Take 14 films that contain manganese. We look for a net spin moment per atom of 1.060 μB, with a tolerance of 0.070 μB. We calculate one crystal after another with r2SCAN in VASP 6.6.1. Before these calculations, the crystal structures had been relaxed. The method for that was PBE.

We start from what earlier calculations give us. That is the density of states near the Fermi level of every candidate, listed below.

| candidate | crystal structure | film | DOS within 0.2 eV of the Fermi level (states/eV per atom) |
|---|---|---|---|
| MnGe(001) | P2_13 | 9.5 Å | 0.53 |
| Mn2As(001) | P4/nmm | 19.0 Å | 0.59 |
| MnFeCoPt(110) | P4mm | 6.1 Å | 0.54 |
| Mg2MnAu(0001) | – | 8 Å, Mn at the surface | 0.42 |
| Na2Mn3Al5Ge5(100) | – | 10 Å, Na at the surface | 0.41 |
| MnP(001) | Pnma | 5.8 Å | 0.55 |
| SrMnPbO4(001) | – | 12 Å, Pb at the surface | 0.09 |
| MnGa(110) | P4/mmm | 9.6 Å | 0.60 |
| CaMnBi2(100) | P4/nmm | 9.1 Å | 0.55 |
| MnFeNi2(100) | I-4m2 | 5.3 Å | 0.79 |
| Mn3Si(110) | Fm-3m | 6.0 Å | 0.90 |
| Mn3Al5Fe2Ge5(100) | – | 10 Å, Fe at the surface | 0.41 |
| MnPtSb(110) | half-Heusler | 4.4 Å | 0.70 |
| Mn3Sn(0001) | P6_3/mmc | 4.3 Å | 0.79 |

Earlier results give us a hint for films that contain manganese. Those with a higher density of states near the Fermi level mostly have a larger net spin moment per atom as well. We let this guide the choice.

We start with Na2Mn3Al5Ge5(100). The result is 0.558 μB.

Below target. We go to MnP(001), with its higher density of states near the Fermi level of 0.55 states/eV per atom, and get 1.444 μB.

Fit a line through the two latest results. It suggests a density of states near the Fermi level of roughly 0.49 states/eV per atom. Among the rest, MnGe(001) is closest with 0.53 states/eV per atom. That gives 1.423 μB.

The value is above the target. Next comes a crystal with a lower density of states near the Fermi level: Mg2MnAu(0001), at 0.42 states/eV per atom. Its result is 1.080 μB.

This is close enough to 1.060 μB. So this crystal is the one we wanted.